Biaxial strain in the (0001) plane needed for a chosen density in Mo2TeSe2S (P3m1)

We look for the biaxial strain in the (0001) plane at which Mo2TeSe2S (P3m1) has a density of 6.399 g/cm³. A deviation of up to 0.010 g/cm³ is accepted. Each run is an r2SCAN+rVV10 calculation with VASP. The list of possible settings is fixed: 0, +1, +2 and +3 %. Runs at other settings are not possible.

The first run, at +2 %, gives 6.492 g/cm³. The last result is too high. The relevant physics is that stretching a crystal usually lowers its density. +3 % lies on the side this suggests. Its result is 6.395 g/cm³. That is within the tolerance of the target. The search ends here.